Using PBE+D3(BJ) in the unnamed plane-wave code, we vary the strain along [1-100] under uniaxial stress for Mo2SeS3 (P3m1) until its volume per atom comes to 18.195 Å³, within 0.030 Å³. Only the settings -3, -1.5, 0, +1.5 and +3 % are available for runs.

Starting at 0 %, we get 17.873 Å³.

Our value is too low. It is known that stretching a crystal usually gives it more volume. Following that, we try +3 % and obtain 18.215 Å³.

This result is close enough to 18.195 Å³, so we stop here.